For ZnCu2SiTe4 (I-42m), the biaxial strain in the (001) plane giving a volume per atom of 26.766 Å³ within 0.030 Å³ is searched for, using r2SCAN as implemented in VASP. The settings considered here are restricted to 0, +0.8, +1.6 and +2.4 %.

An initial run is made at 0 % and results in 26.586 Å³. It is known that stretching a crystal usually gives it more volume. With the current value too low, the calculation was therefore repeated at +1.6 %, which yielded 26.946 Å³.

A linear estimate from the last two runs places the target near +0.80 %. The closest setting available is +0.8 %, and it yields 26.767 Å³. With this value, the target of 26.766 Å³ is met within the tolerance, so the search was ended after three runs.